Matching a required maximum zone-centre phonon frequency without LO shift within crystals that contain magnesium

The search covers 13 crystals that contain magnesium. Target: a maximum zone-centre phonon frequency without LO shift of 506 cm⁻¹, tolerance 30 cm⁻¹. Each candidate is calculated separately with MACE-MPA-0+D3(BJ) in MACE 0.3.16. Candidate volumes per atom from earlier calculations are tabulated below.

<table>
<tr><th>candidate</th><th>structure</th><th>volume per atom (Å³)</th></tr>
<tr><td>MgZnAl4O8</td><td>F-43m</td><td>9.5</td></tr>
<tr><td>MgZnCd2Se4</td><td>Cm</td><td>26.6</td></tr>
<tr><td>MgCl2</td><td>R-3m</td><td>21.9</td></tr>
<tr><td>MgZnPbS3</td><td>Imm2</td><td>19.9</td></tr>
<tr><td>MgAl2SiO6</td><td>P-6m2</td><td>9.7</td></tr>
<tr><td>MgTiO3</td><td>R3c</td><td>10.3</td></tr>
<tr><td>MgZn2Se3</td><td>P3m1</td><td>24.0</td></tr>
<tr><td>MgHf2ZnO6</td><td>R3</td><td>11.6</td></tr>
<tr><td>MgZn5O6</td><td>P31m</td><td>12.1</td></tr>
<tr><td>MgSn3O4</td><td>I4mm</td><td>17.6</td></tr>
<tr><td>MgZnH4O4</td><td>P2/m</td><td>8.1</td></tr>
<tr><td>MgHfTiPbO6</td><td>F-43m</td><td>12.7</td></tr>
<tr><td>MgBeHg2S4</td><td>P3m1</td><td>22.0</td></tr>
</table>

Guide for crystals that contain magnesium: a larger volume per atom mostly means a lower maximum zone-centre phonon frequency without LO shift, according to earlier results.

1. The first candidate is MgCl2, with a maximum zone-centre phonon frequency without LO shift of 325 cm⁻¹.
2. The last value is too low. Moving to a smaller volume per atom, the next candidate is MgZnPbS3, with 19.9 Å³. It gives 279 cm⁻¹.
3. Against the rule of thumb, MgZnPbS3 moved the result away from the target. The volume per atom does not determine the outcome alone. The search goes on. To raise the value, a crystal with a smaller volume per atom is taken: MgSn3O4, at 17.6 Å³. Its result is 534 cm⁻¹.

The target of 506 cm⁻¹ is met by this crystal, and the search stops here.